At which biaxial strain in the (001) plane does the volume per atom of Ti6CN5 (C2/m) come to 9.357 Å³, within 0.040 Å³? I used PET-OMat-S calculations in UPET to find out. My runs can be set up at -3, -1.5, 0, +1.5 and +3 % and nowhere else.

The first run, at 0 %, gives 9.717 Å³. So far the value is too high. Since stretching a crystal usually gives it more volume, I moved to −1.5 %, which gives 9.523 Å³. Drawing a straight line through the last two points puts the target at about −2.8 %. At −3 %, the closest available setting, the result is 9.330 Å³. With this result the search is finished, after three runs in total.

The table below lists all runs described above, in the order in which I made them.

```
strain (%)  volume per atom (Å³)
0                          9.717
−1.5                       9.523
−3                         9.330
```